# Tuning the band gap of CaSe (rock salt) by pressure

The question is: what pressure brings the band gap of CaSe (rock salt) to 1.68 eV, to within 0.01 eV? The calculations use PBEsol in Quantum ESPRESSO. Only the following settings can be used in a run: 0, 1, 2 and 4 GPa.

The first setting tried is 0 GPa, which gives 1.87 eV. The result of the first run, made at the edge of the range of settings, was above the target. This leaves settings on one side only. Of these, 1 GPa is run next, with the result 1.82 eV. A straight line through the last two runs reaches the target at about 3.8 GPa. The nearest available setting is 4 GPa, and it gives 1.68 eV. No further runs are needed, because this value is within the tolerance. In total, the search took three runs.